For CsScMo2O8 (P-3m1), the strain along [1-100] under uniaxial stress is to be found at which the transverse strain equals 0.259 % to within 0.040 %. The question is answered by calculations with r2SCAN, using the unnamed code. No settings other than -1, -0.5, +0.5 and +1 % were considered in the calculations.

At −1 %, the first run yields 0.356 %. The next run used +0.5 %, which gave −0.167 %. This setting was chosen on the side indicated by physics, since a crystal that is stretched in one direction usually shrinks across it and the preceding value was too high. The target is estimated at about −0.72 % by a straight line through the two latest runs. The nearest setting that can be used is −0.5 %, and it gives 0.176 %. Between the neighbouring settings −1 % and −0.5 % the result passes through the target 0.259 %, but neither setting gives a value within the tolerance. A straight line through the two results meets the target at about −0.73 %. The closer setting is −0.5 %, with 0.176 %.